Question: which of 9 crystals of space group I-43m has a band gap of 2.657 eV, within 0.100 eV? Band gap was calculated one candidate at a time with r2SCAN in the unnamed plane-wave code. The table lists the volume per atom for each candidate, from previous calculations.

<table>
<tr><th>candidate</th><th>volume per atom (Å³)</th></tr>
<tr><td>Na3TaSe4</td><td>26.0</td></tr>
<tr><td>Fe</td><td>12.1</td></tr>
<tr><td>GaIn3P4</td><td>20.0</td></tr>
<tr><td>Na3SbSe4</td><td>26.3</td></tr>
<tr><td>Na3SbS4</td><td>23.1</td></tr>
<tr><td>K3SbS4</td><td>29.1</td></tr>
<tr><td>Na3NbSe4</td><td>25.9</td></tr>
<tr><td>Na3PSe4</td><td>24.4</td></tr>
<tr><td>Co</td><td>10.9</td></tr>
</table>

Earlier results for crystals of space group I-43m show that those with a larger volume per atom mostly have a larger band gap. That guides the choice here.

1. Starting with Co, the band gap comes out as 0.000 eV.
2. Too low. Moving to a larger volume per atom, I ran Na3TaSe4 (volume per atom 26.0 Å³) and got 1.966 eV.
3. The result is too low. K3SbS4, whose volume per atom is 29.1 Å³ and so larger, gives 2.661 eV.

This crystal meets the target within the tolerance. Total: three runs.